# Which biaxial strain in the (0001) plane gives Co3Ni2Pd2 (R3m) the mean nearest-neighbour distance we want?

The goal is to find the biaxial strain in the (0001) plane that brings the mean nearest-neighbour distance of Co3Ni2Pd2 (R3m) to 2.5521 Å, with a tolerance of 0.0007 Å. Each run is an EAM calculation in LAMMPS. You can only run the calculation at the following settings: -1.6, -0.8, 0, +0.8 and +1.6 %.

The first run, at 0 %, gives 2.5429 Å. At this point the result is too low, and stretching a crystal usually moves its atoms apart. The search therefore continues with +0.8 %, which yields 2.5504 Å. The result moved the right way without reaching the target. A run further on, at +1.6 %, gives 2.5541 Å. So +0.8 % and +1.6 % bracket the target of 2.5521 Å, yet neither result is close enough. The nearer one is +0.8 %, giving 2.5504 Å. If we draw a straight line between the two results, it reaches the target at roughly +1.17 %.